### Searching crystals that contain palladium for a desired degree of spin polarisation near the Fermi level

We searched 8 crystals that contain palladium for a degree of spin polarisation near the Fermi level of 11 % (within 2 %). The degree of spin polarisation near the Fermi level of each candidate was computed in turn with optB88-vdW in SIESTA. Before the calculations reported here, each structure was relaxed with PBE. The mean atomic mass of each candidate is already available, as the following table shows.

```
candidate           mean atomic mass (u)
Sr2PdIrO6 (I4/m)                    57.0
Mn3CoNiPd (P4mm)                    64.8
CoPd (R-3m)                         82.7
MnCo2Pd (P4mm)                      69.8
Co2Ni2PdPt3 (Pmm2)                 115.9
FePd4 (R-3m)                        96.3
Fe7Pd (Cmmm)                        62.2
FePd3 (Cu3Au type)                  93.8
```

We are guided by earlier results for crystals that contain palladium, in which a higher mean atomic mass mostly came with a higher degree of spin polarisation near the Fermi level.

For CoPd, the first candidate, we obtain 77 %. The result exceeds the target, which points to a lower mean atomic mass. We therefore take Sr2PdIrO6 (57.0 u) and obtain 10 %. That result lies within the tolerance, which makes this crystal the one sought. The search took two runs in total.